At which biaxial strain in the (001) plane does BaSrZr2O6 (Amm2) reach a minimum direct gap of 3.133 eV, within 0.030 eV? This is determined by calculations with PBEsol in VASP 6.6.1. Calculations are available only at 0, +1.5, +3 and +4.5 %.

Run 1: 0 %, result 3.471 eV. The search started at an end of the setting range. That run gave a value above the target, so the remaining candidates all lie on one side of it. +1.5 % is next and gives 3.327 eV.

A straight line through the last two runs reaches the target at about +3.5 %. The nearest available setting is +3 %, which gives 3.123 eV. That lies within the tolerance, so no further runs are made.